We seek the biaxial strain in the (0001) plane at which the density of Sb2TeSe2 (R3m) reaches 6.249 g/cm³ within 0.008 g/cm³, using calculations with PBE+D3(BJ) in VASP. The accessible settings are limited to -1, 0, +1 and +2 %.

We start at -1 %, which gives 6.369 g/cm³. Because stretching a crystal usually lowers its density, a value that is too high calls for 0 %. This gives 6.309 g/cm³. A straight line through the last two runs reaches the target at about +1.0 %. The nearest available setting, +1 %, gives 6.253 g/cm³. This lies within tolerance, so the search stops after three runs.